We want the strain along [001] under uniaxial stress at which Hf3NbC2N2 (Cm) has a volume per atom of 11.741 Å³, give or take 0.010 Å³. The runs below use PET-MAD-S 1.6 in UPET. You can't pick an arbitrary value here. Runs are possible only at -4.5, -3, -1.5 and 0 %.

Starting at 0 %, the run gives 11.839 Å³.

At this point the result is too high. The physics helps here: stretching a crystal usually gives it more volume. So −1.5 % is the sensible next step, and it returns 11.745 Å³. The result is within the tolerance around the target, which ends the search after two runs.